The question is at which biaxial strain in the (001) plane the density of FeNi2Pt (Pmm2) reaches 12.483 g/cm³, within 0.010 g/cm³. Calculations with SevenNet-0 in SevenNet 0.13.0 answer it. The set of accessible settings is limited to -4.5, -3, -1.5 and 0 %.

The first setting is 0 %. It yields 12.390 g/cm³. The last result was too low. It follows from physics that stretching a crystal usually lowers its density. The search accordingly proceeds to -3 %. The run gives 12.570 g/cm³. A linear estimate from the last two runs gives about -1.6 %. The closest setting available is -1.5 %. The run there gives 12.477 g/cm³. The target of 12.483 g/cm³ is met within the tolerance. The search stops here.